Calculations with SevenNet-0+D3(BJ) in SevenNet determine the strain along [110] under uniaxial stress that brings the mean nearest-neighbour distance of Na3As (Fm-3m) to 3.0287 Å within 0.0006 Å. Runs are possible only at -1.5, -1, -0.5 and 0 %.

First run at 0 % gives 3.0327 Å. As stretching a crystal usually moves its atoms apart, a value that is too high points to −1 %. That run gives 3.0244 Å. By a straight line through the last two runs, the target lies at about −0.48 %. Run at −0.5 %, the nearest available: 3.0284 Å. With 3.0284 Å at −0.5 %, the target of 3.0287 Å is met after three runs.